At which strain along [001] under uniaxial stress does the volume per atom of YScAlN3 (C2/m) reach 11.668 Å³, within 0.006 Å³? Calculations with MACE-MPA-0 in MACE answer this. The choice of setting is restricted to -1.2, 0, +1.2 and +2.4 %.

A first run at 0 % yields 11.629 Å³. With the value too low and given that stretching a crystal usually gives it more volume, the next run uses +2.4 %. It gives 11.717 Å³. The last two runs, joined by a straight line, reach the target at about +1.1 %. The run at +1.2 %, the nearest setting, yields 11.670 Å³. The target 11.668 Å³ is met within the tolerance, which ends the search after three runs.